A target band gap among crystals of space group Pmn2_1 that contain oxygen

The search covers 10 crystals of space group Pmn2_1 that contain oxygen and seeks a band gap of 0.9 eV, within 0.1 eV. Each step is one PBEsol calculation in GPAW 26.7.0. Table: formation energy for each candidate, from earlier calculations.

| candidate | formation energy (eV/atom) |
|---|---|
| HfVO4 | −2.861 |
| TiSiO4 | −2.866 |
| TaSeO | −1.413 |
| ZrSiO4 | −2.941 |
| MgCdSn2O6 | −1.795 |
| HfNbO4 | −2.820 |
| HfSiO4 | −2.959 |
| CdCu2SiO4 | −1.347 |
| MgHf2CdO6 | −2.829 |
| MgCuO2 | −1.473 |

Guide: among crystals of space group Pmn2_1 that contain oxygen, earlier results link a higher formation energy with a smaller band gap in most cases. The search starts with MgCuO2, which gives 0.0 eV. The result is below the target. A lower formation energy is needed, so HfNbO4 (−2.820 eV/atom) comes next and gives 0.0 eV. Too low, so next a crystal with a lower formation energy: HfSiO4, at −2.959 eV/atom. It gives 2.9 eV. By a straight line through the last two points, the target lies near a formation energy of −2.863 eV/atom. HfVO4, with −2.861 eV/atom, comes closest and gives 0.0 eV. Linear estimate from the last two results: formation energy about −2.891 eV/atom. The nearest remaining candidate, TiSiO4 at −2.866 eV/atom, gives 1.7 eV. All five runs are done, and none gives the wanted crystal. By the search rule and the results, its formation energy should be between −2.866 eV/atom and −2.861 eV/atom, but no untried candidate falls there. The closest result was 1.7 eV, for TiSiO4.